## Crystals of three elements: search by effective hole mass

This search goes through 12 crystals of three elements until one reaches an effective hole mass of 0.660 mₑ within 0.070 mₑ. Calculations use PBEsol in Quantum ESPRESSO, one candidate at a time.

The minimum direct gap of each candidate is known from earlier calculations:

\begin{tabular}{lrr}
\hline
candidate & structure & minimum direct gap (eV) \\
\hline
Rb2MoO4 & spinel & 4.62 \\
LiNbCl6 & R-3 & 2.21 \\
ZnAl2S4 & spinel & 2.39 \\
Al3InP4 & Pm & 1.65 \\
YGaN2 & I-42d & 2.48 \\
YGaN2 & R-3m & 1.91 \\
ZnGeP2 & I-42d & 1.24 \\
OsSnSe & Pmn2\_1 & 0.87 \\
MgZnSe2 & P-4m2 & 1.75 \\
LiSbTe2 & P-3m1 & 0.74 \\
MgTa2O6 & P4\_2/mnm & 2.98 \\
Al2GaN3 & Cm & 3.27 \\
\hline
\end{tabular}

For crystals of three elements, earlier results link a larger minimum direct gap to a larger effective hole mass in most cases. This trend guides which candidate is tried next. For Al3InP4, the first candidate, the calculated effective hole mass is 0.371 mₑ. Below the target, so the search turns to a larger minimum direct gap. YGaN2 (R-3m), at 1.91 eV, yields 0.672 mₑ. With this result, the sought crystal is found and the search is complete.